# Finding the pressure that gives Al3In3Sb4P2 (P3m1) a wanted lattice parameter c

Question: what pressure gives Al3In3Sb4P2 (P3m1) a lattice parameter c of 21.234 Å, within 0.010 Å? Runs at several settings with MACE-MPA-0 in MACE 0.3.16 answer it. The available settings are 0, 0.5, 1 and 2 GPa. Runs at other values are not possible.

Starting at 0 GPa, the value comes out as 21.302 Å.

Current value: too high. Because pressure usually shortens the lattice parameters, the search moves toward 0.5 GPa. Result: 21.235 Å. With this, the target 21.234 Å is met within the tolerance. The search is complete.